### The lattice parameter c of Zr2NO (R-3m) as a function of pressure

For Zr2NO (R-3m), the task is to locate the pressure that gives a lattice parameter c of 15.723 Å, with a tolerance of 0.010 Å. The runs are done with PBEsol in VASP. The calculations can only be run at the following settings: 0, 2.5, 5, 7.5 and 10 GPa.

The search begins at 0 GPa, where the value is 15.844 Å. As pressure usually shortens the lattice parameters, and the present value is too high, the search moves towards 2.5 GPa. With this setting we obtain 15.782 Å.

From a straight line through the two latest points, the target should lie near 4.9 GPa. The closest setting available, 5 GPa, yields 15.723 Å. This result is close enough to the target of 15.723 Å, and the search stops after three runs.